The question is at which shear strain between [001] and [010] the effective electron mass of HfO2 (P2_1/c) reaches 1.488 mₑ, within 0.004 mₑ. I approached it with optB88-vdW calculations in CP2K 2026.2. Structural relaxation was carried out separately, with PBE, prior to these calculations. The available settings are limited to 0, +1.8, +3.6 and +5.4 %, so the answer has to be taken from among these.

At +3.6 %, the calculation gives 1.515 mₑ.

The value is above the target. Since one point does not indicate the direction, I tried 0 % next, which gave 1.476 mₑ.

Linearly, the target would be reached at about +1.1 %. The nearest setting available is +1.8 %, and it yields 1.486 mₑ.

This agrees with 1.488 mₑ within the tolerance, so no further runs are needed.